A screen of crystals that contain sulfur by band gap

Among 9 crystals that contain sulfur, the search looks for one with a band gap of 1.050 eV (within 0.070 eV). Each candidate is calculated separately with PBE+D3 in GPAW. Before these calculations, all structures were relaxed with a different method, PBEsol. The search uses the mean atomic mass of each candidate, already known and given in this table.

```
candidate           mean atomic mass (u)
Cd3Hg2Te4S (Cm)                      128
Cd4TeS3 (Cm)                          84
In2SeS2 (Cc)                          75
Mg3CdS4 (P3m1)                        39
Zn4Be2Te2Se3S (Cm)                    67
SiSnS4 (C2)                           46
Cd4SeS3 (Pm)                          78
Cu8SeSO2 (F-43m)                      54
CdCu3S4 (P3m1)                        54
```

Among crystals that contain sulfur, earlier results suggest that the band gap mostly falls as the mean atomic mass rises. The search uses this to choose the next candidate.

The search begins with SiSnS4, which gives 1.666 eV.

Too high, so the next choice is Zn4Be2Te2Se3S, whose mean atomic mass is higher (67 u). The result is 1.073 eV.

This crystal fits the search, and no further candidates are needed.